Which of 9 crystals of space group P-4m2 has a band gap of 0.46 eV, within 0.06 eV? I calculate the band gap one candidate at a time with PBEsol+D3(BJ) in GPAW. Before these calculations, all structures were relaxed with PBEsol.

The table shows the mean atomic mass, which is known for all candidates.

\begin{tabular}{lr}
\hline
candidate & mean atomic mass (u) \\
\hline
Al2AsP & 40.0 \\
Cd4Te3Se & 113.9 \\
Ga2AsP & 61.3 \\
Mg4Te3Se & 69.9 \\
Bi2I2NCl & 120.2 \\
GaAlP2 & 39.7 \\
BaSrBi3Sb3 & 152.1 \\
B2SbP & 43.6 \\
In4Sb3P & 106.9 \\
\hline
\end{tabular}

Among crystals of space group P-4m2, a higher mean atomic mass has mostly gone with a smaller band gap in earlier results. This guides which candidate I try next.

The first candidate is BaSrBi3Sb3, and its band gap comes out as 0.00 eV. That is too low, so I turn to a crystal with a lower mean atomic mass: Bi2I2NCl, at 120.2 u. It gives 0.00 eV. Since the value falls short, I move to a lower mean atomic mass and choose Cd4Te3Se (113.9 u). The result is 0.51 eV. That puts it within the tolerance of the target, so this is the crystal sought, found after three runs.